Task: find the biaxial strain in the (110) plane at which the density of TiN (rock salt) reaches 5.371 g/cm³, within 0.020 g/cm³. Each trial is a PBE calculation in CP2K. The settings that can be run are -1, 0, +1 and +2 %, and nothing in between.

Starting at 0 %, the result is 5.343 g/cm³. So far the result is too low, and it is known that stretching a crystal usually lowers its density. The search therefore continues with -1 % and obtains 5.419 g/cm³. In the end, neither -1 % nor 0 % gives a result within the tolerance, although 5.371 g/cm³ lies between their results and the two settings are neighbours. The closer one is 0 %, at 5.343 g/cm³. A straight line through both results hits the target near -0.4 %.